Tuning the density of YCuO2 (P6_3/mmc) by biaxial strain in the (0001) plane

The aim is to find the biaxial strain in the (0001) plane that gives YCuO2 (P6_3/mmc) a density of 5.03 g/cm³, to within 0.01 g/cm³. Runs with TM in VASP settle the question. Runs are available only at the following settings: -1, -0.5, 0, +0.5 and +1 %.

Starting at 0 %, the calculation gives 5.00 g/cm³. The value so far is too low. Since stretching a crystal usually lowers its density, the next setting to try is −0.5 %, and it gives 5.03 g/cm³. That is within the tolerance of the target, so the search ends after two runs in total.